Using PET-MAD-S 1.6 in UPET 0.3.1, I went through 13 crystals of space group R-3m one at a time to find one with a mean nearest-neighbour distance of 1.5098 Å, allowing 0.0400 Å.

Each candidate's mean atomic mass was known in advance and is given here.

| candidate | mean atomic mass (u) |
|---|---|
| VMoC2 | 42.73 |
| Zr3Hf2CN4 | 69.87 |
| Sn2Pb3Se3S2 | 116.01 |
| Hf3PtS8 | 82.25 |
| Zr2Ti3N5 | 39.61 |
| Ge2TeSe | 87.96 |
| KHF2 | 19.53 |
| TiNb4C2N3 | 48.55 |
| Sn2TeSe | 111.00 |
| Bi | 208.98 |
| TiPd | 77.14 |
| K4TaAlCl12 | 43.87 |
| CdSnAs2 | 95.24 |

For crystals of space group R-3m, a higher mean atomic mass had mostly gone with a larger mean nearest-neighbour distance in earlier results. I chose candidates with that in mind.

The search began with Ge2TeSe, for which I got 2.8808 Å. That was too high, so I took a crystal with a lower mean atomic mass next: KHF2, with a mean atomic mass of 19.53 u. It gave 1.5147 Å. That was within the tolerance of the target, so this crystal was the one I was looking for.